# Setting the volume per atom of MgTe (wurtzite) by varying the uniaxial strain along z

The question is this. At which uniaxial strain along z does the volume per atom of MgTe (wurtzite) reach 31.55 Å³, within 0.05 Å³? Calculations with LDA in the unnamed code will answer it. Only the settings -3, -2.4, -1.8, -1.2, -0.6 and 0 % can be computed. Values between them are not available.

The first run, at 0 %, gives 32.30 Å³.

The current value is too high. We recall that stretching a crystal usually gives it more volume. This points to -1.8 % as the next setting, and the calculation gives 31.72 Å³.

On a linear estimate, the target lies at about -2.33 %. The nearest setting we can use is -2.4 %. There the value is 31.52 Å³.

This is within the tolerance. No further run is needed.